The defect formation energy across point defects in crystals that contain antimony: looking for a given value

Among 10 point defects in crystals that contain antimony, one with a defect formation energy of 1.078 eV is wanted. Results within 0.070 eV count as a match. The defect formation energy comes from PET-OMAD-S+D3(BJ) calculations in UPET, done for one candidate after another.

We begin with known values. The following table gives the outward shift of the neighbours of each candidate from earlier calculations.

| candidate | crystal structure | defect | mean outward shift of neighbours (Å) |
|---|---|---|---|
| Sb2Te2Se | R-3m | Se-on-Sb antisite, +2% biaxial strain in the (0001) plane, cell of 35 atoms | -0.02 |
| SnBiSbTe4 | – | Te vacancy (next to 3 Sb and 3 Sn), sheet, cell of 27 atoms | -0.27 |
| AlGaInSb3 | P3m1 | Al-on-Ga antisite, cell of 24 atoms | 0.01 |
| BiSbTe2Se | R3m | Sb-on-Se antisite, cell of 35 atoms | -0.01 |
| Ga2SbAs | P-4m2 | Ga vacancy, cell of 31 atoms | -0.40 |
| Sb4Te5Se | P1 | Sb vacancy (site 3 of 4), cell of 29 atoms | -0.13 |
| Sb4Te3S3 | R3m | S vacancy (site 2 of 3), cell of 29 atoms | -0.14 |
| BiSb3Te6 | R3m | Te vacancy (site 2 of 6), cell of 29 atoms | -0.15 |
| GaIn3Sb4 | Amm2 | Ga vacancy, cell of 31 atoms | -0.44 |
| BiSb3Te4S2 | R3m | S-on-Te antisite (site 3 of 4), cell of 30 atoms | -0.11 |

The choice of candidate follows earlier results. For point defects in crystals that contain antimony, the defect formation energy mostly falls as the outward shift of the neighbours rises. The search begins with the Ga vacancy in GaIn3Sb4. Its defect formation energy is 1.879 eV. This result is too high. So the next candidate should have a larger outward shift of the neighbours. I chose the Te vacancy in SnBiSbTe4, with an outward shift of the neighbours of -0.27 Å. It gives 1.767 eV. The last result is above the target. So I looked for a larger outward shift of the neighbours. The Sb vacancy in Sb4Te5Se has an outward shift of the neighbours of -0.13 Å and gives 1.110 eV. This crystal meets the target. No further candidates need to be checked.